This memo reports a search for the pressure at which ZnPbSeS (P4/mmm) has a density of 7.37 g/cm³, to within 0.03 g/cm³. All runs use PBE in GPAW. Runs are available only at 0, 2, 4 and 6 GPa.

Starting at 0 GPa yields 6.75 g/cm³. At this stage the value is too low. Given that pressure raises the density, 2 GPa is the setting to try. It returns 6.98 g/cm³.

On a linear estimate the target lies at about 5.4 GPa. Running at the nearest available setting, 6 GPa, yields 7.37 g/cm³. That is within tolerance of the target, so the search stops here.